**Search among crystals that contain indium for a target minimum direct gap**

We searched 9 crystals that contain indium for one with a minimum direct gap of 2.80 eV (within 0.08 eV). Candidates were calculated one after another with PBE0@PBE in GPAW 26.7.0. The structures used here had been relaxed beforehand with PBEsol.

For each candidate, the mean atomic mass was known beforehand:

| candidate | structure | mean atomic mass (u) |
|---|---|---|
| AlInO3 | R3 | 38 |
| GaIn3P4 | P-43m | 67 |
| AlGaIn2S6 | R3 | 52 |
| AlIn2AsP2 | I-4m2 | 66 |
| GaIn2P3 | P3m1 | 65 |
| AlIn3O6 | Cm | 47 |
| In7As3P4 | Cm | 82 |
| Al2In5N7 | C2 | 52 |
| GaInO3 | R32 | 47 |

Earlier results for crystals that contain indium showed that those with a higher mean atomic mass mostly have a smaller minimum direct gap. This guided the choice of candidates. The search began with AlInO3. Its minimum direct gap was 4.94 eV. Too high. The next candidate, GaIn2P3, had a higher mean atomic mass of 65 u and came out at 2.01 eV. Since the result was too low, we chose AlGaIn2S6, with a lower mean atomic mass (52 u). Its result was 2.80 eV. This crystal met 2.80 eV, which ended the search after three runs.